The goal is to find the biaxial strain in the (10-10) plane at which the strain normal to the plane for GaIn3O6 (R3) comes to 1.769 %, within 0.200 %. I ran CHGNet 0.3.0 calculations in the chgnet package at several settings. Keep in mind that runs are only possible at -1.6, -0.8, +0.8 and +1.6 %, so the answer has to be one of those settings.

At +1.6 %, the first calculation comes out at -1.582 %. The value so far is too low. Since a crystal that is stretched in a plane usually gets thinner across it, the next setting to try is +0.8 %, which gave -0.840 %.

From the last two runs, a linear estimate gives about -2.01 %. The next run is at -1.6 %, the closest setting available, and it gives 1.646 %. This one is inside the tolerance, which ends the search.